For CdCu2SiTe4 (I-42m), the pressure is changed until the minimum direct gap comes to 0.497 eV, within 0.020 eV. Method: PBEsol. Program: GPAW. Runs are available only at 0, 2, 4 and 8 GPa.

At 0 GPa, the first run gives 0.390 eV.

Since the first value was too low and came from an end setting, the search can only move one way. It moves to 2 GPa, which gives 0.493 eV.

That is close enough to 0.497 eV. Search done after two runs.